Aim of these runs: find the pressure at which the lattice parameter c of CsPbI2Br (P4/mmm) comes to 5.50 Å within 0.01 Å. Method: LDA, program: CP2K 2026.2. I can only run the calculations at 0, 1, 2 and 4 GPa.

The first setting I try is 0 GPa. Result: 5.74 Å. Pressure usually shortens the lattice parameters. With the current value too high, that points me to 2 GPa, and the run there gives 5.60 Å.

The linear estimate from the last two runs is about 3.4 GPa. Nearest setting available: 4 GPa. Result: 5.50 Å. This is close enough to 5.50 Å, and the search ends.